# ZnCdHgS3 (P3m1): strain normal to the plane as a function of biaxial strain in the (0001) plane

Calculations with PBE, performed in SIESTA 5.4.2, were used to establish at which biaxial strain in the (0001) plane the strain normal to the plane of ZnCdHgS3 (P3m1) came to 0.814 % within a tolerance of 0.200 %. Only the settings -2, -1, +1 and +2 % were accessible to the calculations.

The initial setting was +1 %, for which -0.802 % was obtained. The current value was too low, and because a crystal that is stretched in a plane usually gets thinner across it, the search turned to the side this implied. At -1 % the result was 0.827 %. This met the target of 0.814 % within the tolerance, and no further runs were made. Interpolating between the runs, the setting for precisely 0.814 % was estimated at about -0.98 %.